**Which of the films that contain tantalum has the target surface energy?**

This search covers 11 films that contain tantalum. The goal is a surface energy of 1.02 J/m² within 0.10 J/m², and we calculate candidates one at a time using PBE in SIESTA 5.4.2.

Earlier calculations give the mean nearest-neighbour distance of each candidate, listed below.

| candidate | crystal structure | film | mean nearest-neighbour distance (Å) |
|---|---|---|---|
| TaAlO4(001) | C2/m | 12.4 Å | 1.883 |
| TaWMo(100) | Fmm2 | 6.3 Å | 2.606 |
| Ta2NbGe6(001) | C222 | 13.6 Å | 2.628 |
| TaN(11-20) | WC type | 8.7 Å | 2.165 |
| LiTaO3(11-20) | R3c | 5.1 Å | 1.884 |
| TaNbAsP(010) | Imm2 | 6.8 Å | 2.529 |
| Ba2LaTaO6(010) | C2/m | 9.1 Å | 2.171 |
| TiTaNbC3(010) | Imm2 | 8.8 Å | 2.135 |
| TaW2(001) | Fmmm | 20.2 Å | 2.746 |
| TaAl(110) | P4/mmm | 9.9 Å | 2.809 |
| Ta2O5(010) | Cmmm | 13.0 Å | 1.941 |

In earlier results for films that contain tantalum, the ones whose mean nearest-neighbour distance is larger mostly have a surface energy that is higher, so the mean nearest-neighbour distance is a useful guide here.

The first candidate is TaWMo(100), and its surface energy comes out as 3.73 J/m². Being too high, this points towards a smaller mean nearest-neighbour distance. The candidate LiTaO3(11-20), with a mean nearest-neighbour distance of 1.884 Å, gives 1.05 J/m². So this is the one, and no further candidates need checking.